# Sheets that contain chlorine: finding a match for a target work function

Which of these 10 sheets that contain chlorine has a work function of 4.36 eV, within 0.06 eV? We find out by calculating work function for one candidate after another with PBEsol in VASP. The table below collects the mean nearest-neighbour distance of the candidates, as found in earlier calculations.

| candidate | mean nearest-neighbour distance (Å) |
|---|---|
| CoCl2 | 2.383 |
| TiCl3 | 2.395 |
| CoPd5Cl2 | 2.568 |
| ZrHfBi2ICl | 2.754 |
| CoBrCl | 2.431 |
| MgCuCl4 | 2.356 |
| ZrHfSb2ICl | 2.717 |
| MgFeI3Cl | 2.651 |
| VFeCl6 | 2.329 |
| NiClO | 2.018 |

So to pick the next candidate, we lean on what earlier results show for sheets that contain chlorine: those with a larger mean nearest-neighbour distance mostly have a smaller work function.

1. Our first calculation is for ZrHfSb2ICl, and it gives 4.62 eV.
2. The value being too high, the search turns to ZrHfBi2ICl, which has a larger mean nearest-neighbour distance (2.754 Å). Its calculated value is 4.38 eV.

This crystal fits, and the search ends after two runs.